**Search over strain along [001] under uniaxial stress for a set volume per atom in ZrTiPb2O6 (P4mm)**

Target: a volume per atom of 14.086 Å³ for ZrTiPb2O6 (P4mm), within 0.010 Å³. The setting varied is strain along [001] under uniaxial stress, and each run uses PBE in Quantum ESPRESSO. The choice of setting is confined to -3, -2, -1 and 0 %.

A first run at 0 % yields 14.306 Å³. −1 % is chosen next because the value is too high and stretching a crystal usually gives it more volume. It gives 14.232 Å³. A linear estimate from the last two runs puts the target near −3.0 %. The closest setting available, −3 %, gives 14.079 Å³. That is close enough to 14.086 Å³, and the search finishes here.

Table of runs, in order of execution:

```
strain (%)  volume per atom (Å³)
0                         14.306
−1                        14.232
−3                        14.079
```